The objective is a minimum direct gap of 2.111 eV for SnS2 (CdI2 type), to within 0.007 eV, by adjusting the number of layers. Each run is an r2SCAN+rVV10 calculation in VASP. Calculations are available only at the following settings: 1, 2, 3 and 5 layers.

An initial run is made at 5 layers and gives 2.064 eV. The opening run was placed at the end of the range and returned a value below the target. This leaves candidate settings on one side only. The run at 2 layers follows and yields 2.126 eV. Since the target is bracketed by the runs at 2 layers and 5 layers, an intermediate setting of 3 layers is chosen. The result is 2.106 eV. This is within the tolerance of the target, and the search ends.